### Finding a target formation energy among crystals that contain gold

Question: which of 13 crystals that contain gold has a formation energy of −0.60 eV/atom, within 0.08 eV/atom? Formation energy was calculated one candidate at a time with PBE+U in VASP.

Earlier calculations give the following volumes per atom for the candidates:

| candidate | structure | volume per atom (Å³) |
|---|---|---|
| Eu5Au2Sb | I4/mcm | 32.72 |
| EuIn3Au3 | Pmmn | 24.20 |
| CoAu2F8 | P2_1/c | 15.46 |
| NiAu10Pb3O12 | C2 | 15.69 |
| MnFeAuO4 | Pnma | 12.02 |
| VAuF4 | Pmmn | 18.28 |
| Gd3Al2Au6 | Im-3m | 22.09 |
| GdAu4Si2 | P4_2/mmc | 18.74 |
| GdIn4AgAu | Pnma | 23.74 |
| Rb2VAuF8 | Immm | 18.44 |
| NiAuF4 | Cmmm | 13.82 |
| Gd2Al6AuSi4 | R-3m | 20.06 |
| VAu3O4 | C2/c | 18.85 |

For crystals that contain gold, previous results show a trend: larger volume per atom, mostly higher formation energy. The choice of candidates follows it.

The calculated formation energy of GdIn4AgAu, the first candidate, is −0.30 eV/atom. That is above target. Next is Gd3Al2Au6, with a smaller volume per atom of 22.09 Å³. Result: −0.62 eV/atom. This crystal meets the target within the tolerance. Total: two runs.